Calculations with PET-OMat-S in UPET determine the share of Al replaced by Sn at which the lattice parameter a of Al3Cu2 (P-3m1) comes to 4.161 Å, within 0.002 Å. Runs can be performed at 0, 5.56, 11.11 and 16.67 % and at no other setting.

Starting at 0 % gives 4.138 Å.

The first run used an extreme setting and gave a value that is too low, which leaves settings on one side only. The next is 5.56 %, giving 4.161 Å.

The result is within the tolerance, so the search stops here, after two runs.